# CoPt3Si3Ge (Pm): finding the right biaxial strain in the (010) plane for a target density

So for CoPt3Si3Ge (Pm), we're looking for the biaxial strain in the (010) plane where the density comes out at 11.683 g/cm³, within 0.010 g/cm³. The runs are PBEsol, done in VASP 6.6.1. Runs are possible at -2.4, -1.6, -0.8 and 0 %. That's the full list.

Start with 0 %. It comes out at 11.614 g/cm³. The last value was too low. We know stretching a crystal usually lowers its density. That tells us the side to search. -1.6 % is next, and it gives 11.769 g/cm³. Draw a straight line through the last two runs. It hits the target at about -0.71 %. The nearest setting we can use is -0.8 %. There we get 11.689 g/cm³. That is close enough to 11.683 g/cm³. The search is done after three runs.